## Screening crystals that contain selenium for a target formation energy

Goal: find one of 10 crystals that contain selenium with a formation energy of −0.18 eV/atom, within 0.03 eV/atom. Candidates are calculated one by one with LDA in CP2K 2026.2.

Known mean atomic mass of each candidate:

| candidate | mean atomic mass (u) |
|---|---|
| MoTeSe (P3m1) | 100.84 |
| Sb4Te5Se (Cm) | 120.40 |
| CdSe (zinc blende) | 95.69 |
| Cd2SeS (P4/nmm) | 83.96 |
| MgZnSeS (Pmm2) | 50.18 |
| MgPbSeS (R3m) | 85.63 |
| SbAsTe2Se (C2/m) | 106.17 |
| Cd6Te5Se (P3m1) | 115.95 |
| CdHgSeS (R3m) | 106.01 |
| Hg4TeSe3 (P-43m) | 145.86 |

The choice follows a trend seen in earlier results for crystals that contain selenium. When the mean atomic mass is higher, the formation energy is mostly higher too. First we calculate MgPbSeS. The formation energy is −0.92 eV/atom. Below the target, so we move to a higher mean atomic mass. Hg4TeSe3 has 145.86 u and gives −0.18 eV/atom. This crystal is the match. The search took two runs.